This page tracks a search among 13 crystals that contain silicon. The goal is a minimum direct gap of 1.9 eV, give or take 0.2 eV. Candidates are calculated one by one with HSE06@PBE in GPAW 26.7.0. The geometries come from an earlier relaxation with PBE. Known values of mean atomic mass for the candidates:

```json
[
  {"candidate": "CaSiGe2S5 (Cm)", "mean atomic mass (u)": 42},
  {"candidate": "SiGeN2O (Cc)", "mean atomic mass (u)": 29},
  {"candidate": "Si3Ge2Sn (Imm2)", "mean atomic mass (u)": 58},
  {"candidate": "SiGe2 (C2/m)", "mean atomic mass (u)": 58},
  {"candidate": "ZnSiAs2 (I-42d)", "mean atomic mass (u)": 61},
  {"candidate": "Si2GeC3 (P3m1)", "mean atomic mass (u)": 27},
  {"candidate": "In2Si2O7 (C2/m)", "mean atomic mass (u)": 36},
  {"candidate": "Si4Sn (Cm)", "mean atomic mass (u)": 46},
  {"candidate": "SnSiO4 (Pmmm)", "mean atomic mass (u)": 35},
  {"candidate": "SiO2 (I4/mmm)", "mean atomic mass (u)": 20},
  {"candidate": "Si3Ge3N8 (R3)", "mean atomic mass (u)": 30},
  {"candidate": "SiGeSn2O8 (C2)", "mean atomic mass (u)": 39},
  {"candidate": "NaAlSiO4 (P6_3)", "mean atomic mass (u)": 20}
]
```

In earlier results for crystals that contain silicon, candidates whose mean atomic mass is higher mostly have a minimum direct gap that is smaller. We rely on this when choosing.

The first candidate is SiO2. Its minimum direct gap comes out as 7.1 eV.

The result is above the target. The next candidate should have a higher mean atomic mass. We take Si3Ge2Sn, whose mean atomic mass is 58 u, and get 0.8 eV.

The result is below the target. The next candidate should have a lower mean atomic mass. We take Si4Sn, whose mean atomic mass is 46 u, and get 1.0 eV.

The value falls short. SiGeSn2O8 has a lower mean atomic mass, namely 39 u. We calculate it and get 4.4 eV.

Drawing a straight line through the last two results gives a mean atomic mass of about 44 u. We pick CaSiGe2S5, whose mean atomic mass of 42 u is closest. It gives 1.8 eV.

This crystal meets the target of 1.9 eV within the tolerance. We stop here, after five runs.